# Pressure and the lattice parameter a of ScAlN2 (P-4m2)

At which pressure does the lattice parameter a of ScAlN2 (P-4m2) reach 3.2336 Å, within 0.0010 Å? PBEsol calculations in Quantum ESPRESSO are used to find out. Runs are available only at 0, 1.5, 3 and 4.5 GPa.

Run 1 at 0 GPa: 3.2524 Å. Because pressure usually shortens the lattice parameters, a value that is too high calls for a move toward 3 GPa. That run gives 3.2330 Å. This meets the target of 3.2336 Å within the allowed deviation. No further runs are needed. Between the runs, the interpolated setting for exactly 3.2336 Å is about 2.91 GPa.